For GaP (zinc blende), we want to find the thickness of a film with (110) faces at which the ionisation energy comes to 5.763 eV, within 0.009 eV. We answer this with calculations using HSE06@PBE in GPAW. Before these calculations, the crystal structures had been relaxed with PBE. The settings available to us are limited to 3.9, 7.8, 11.7 and 15.6 Å, so the search has to stay within these values.

Our first calculation is at 15.6 Å, and the result is 5.740 eV.
A value that is too low at an extreme setting narrows the search a good deal: only the settings on one side are left. Following this, we move on to 11.7 Å. The calculation gives 5.762 eV.
That result lies within the tolerance, and we can stop here. The search took two runs.